We looked for the strain along [11-20] under uniaxial stress that brings the band gap of BN (P6_3/mmc) to 3.520 eV, with a tolerance of 0.006 eV, using rev-vdW-DF2 in VASP 6.6.1. The calculations could be done at -2, -1, 0, +1 and +2 % only.

The run at 0 % comes out at 3.487 eV. This is lower than we want, and we need a second point to see which way to go. At +2 % we get 3.406 eV. Following a straight line through the two latest points, the target should be at roughly -0.8 %. At -1 %, the closest setting available, we get 3.508 eV. Since the last step helped but did not reach the target, we continued to -2 %, which gives 3.522 eV. That lies within the tolerance of the target, so no more runs are needed. Interpolated from our runs, the setting for exactly 3.520 eV is about -1.86 %.